### Search over pressure for a target mean nearest-neighbour distance in Na8Ti3SnO12 (C2)

We look for the pressure that gives Na8Ti3SnO12 (C2) a mean nearest-neighbour distance of 2.0778 Å, to within 0.0010 Å, using PET-MAD-S 1.6+D3(BJ) in UPET 0.3.1. The only settings we can calculate are 0, 2, 4 and 8 GPa.

At 4 GPa the calculation returns 2.0633 Å.

We know that pressure usually brings the atoms closer together. With the value too low, the next setting is 0 GPa, and it returns 2.0784 Å.

The value is close enough to 2.0778 Å, so the search closes after two runs.

An interpolation between the runs puts an exact 2.0778 Å near 0.16 GPa.